Which of these 9 crystals of space group Pmm2 has a transverse speed of sound of 2.23 km/s? We accept anything within 0.07 km/s and check candidates one by one with SevenNet-0 calculations in SevenNet 0.13.0.

Here is the mean atomic mass of each candidate, known before the search starts.

| candidate | mean atomic mass (u) |
|---|---|
| CoNi2PdSi8 | 42.3 |
| KLaHf2O6 | 63.1 |
| BaSrHfTiO6 | 54.7 |
| KLaZr2O6 | 45.6 |
| VW2MoC4 | 70.3 |
| TaNb3Co12 | 72.9 |
| LuZrHf2 | 155.8 |
| Sc7GaN8 | 31.0 |
| KLaTi2O6 | 37.0 |

Earlier results for crystals of space group Pmm2 show that those with a higher mean atomic mass mostly have a lower transverse speed of sound, and we use this to guide the choice.

We begin with CoNi2PdSi8. The calculation gives 1.84 km/s.

As the result falls short of the target, Sc7GaN8, with a lower mean atomic mass of 31.0 u, is calculated next and gives 3.72 km/s.

The linear estimate from the last two results is a mean atomic mass of about 40.0 u. We take KLaTi2O6 (37.0 u), the closest one left, and get 3.71 km/s.

After three runs, the picture is this. Based on our results and the rule behind the search, the wanted crystal should have a mean atomic mass between 37.0 u and 42.3 u. When we check the untried candidates, not one of them has a mean atomic mass in that interval. So we close the search without finding it. For reference, the closest value we saw was CoNi2PdSi8's, 1.84 km/s.